In this section, the share of Se replaced by S was sought at which the band gap of InCuSe2 (I-42d) reached 2.287 eV to within 0.030 eV. The runs were made with PBE0-1/3 in the unnamed code. Calculations could be performed at 0, 25, 50, 75 and 100 %, and at these settings alone.

At 0 %, the first calculation yielded 2.147 eV. The opening run sat at the limit of the available settings and fell short of the target. With every remaining setting lying on one side, 25 % followed and gave 2.284 eV. It fell within the tolerance, so the search stopped at this point.